Finding the pressure that gives InCuCl4 (P2/m) the wanted minimum direct gap

We want to find the pressure at which InCuCl4 (P2/m) has a minimum direct gap of 0.514 eV, give or take 0.020 eV. To find it, we run LDA in GPAW. The structures weren't relaxed again. They had been relaxed with PBE+D3(BJ) before. Runs exist for 0, 2, 4 and 8 GPa. Those are the only settings we can pick from.

So first we try 0 GPa. That gives 0.223 eV. So the opening run was at the edge of the range, and it gave too low a value. There is no room to go further out, which means every remaining candidate is on one side. We take 2 GPa next and get 0.303 eV. A linear estimate from the last two points puts the target near 7.3 GPa. So we go to 8 GPa, the closest available setting, and get 0.524 eV. That is within the tolerance, so the search ends here, after three runs.

Putting it all together, this table shows each run in the sequence we did them.

| pressure (GPa) | minimum direct gap (eV) |
|---|---|
| 0 | 0.223 |
| 2 | 0.303 |
| 8 | 0.524 |